Our question: among 10 films that contain antimony, which one has an ionisation energy of 4.983 eV, to within 0.100 eV? Each candidate is calculated separately with PBEsol in VASP.

The table below lists the band gap of each candidate, taken from earlier calculations.

```
candidate,crystal structure,film,band gap (eV)
GaIn2Sb3(100),I-4m2,4.5 Å,0.72
VSbO4(100),I-4m2,3.9 Å,2.43
LaZnSbO(100),P4/nmm,4.2 Å,0.53
K3Sb(0001),P6_3/mmc,16.0 Å,0.50
GaInSbP(11-20),R3m,8.4 Å,0.83
Al2Ga3SbAs4(11-20),R3m,8.2 Å,0.84
Y2CoAgSb2(11-20),R3m,4.6 Å,0.16
Al3Sb2As(11-20),P3m1,4.2 Å,1.52
Al6Sb3As2P(010),Cm,12.5 Å,0.59
Li2TaSbO6(11-20),R-3,7.8 Å,2.10
```

A useful pattern from earlier results: among films that contain antimony, a larger band gap mostly comes with a higher ionisation energy. We will use this as a guide.

1. First up is K3Sb(0001), for which we obtain 2.379 eV.
2. The result is below the target. Following the rule of thumb, we move to a larger band gap and choose Al3Sb2As(11-20) (1.52 eV), which gives 5.316 eV.
3. We are above the target, so we go to Al2Ga3SbAs4(11-20), whose band gap of 0.84 eV is smaller. This gives 5.004 eV.

This lies within the tolerance, so the search ends with this crystal.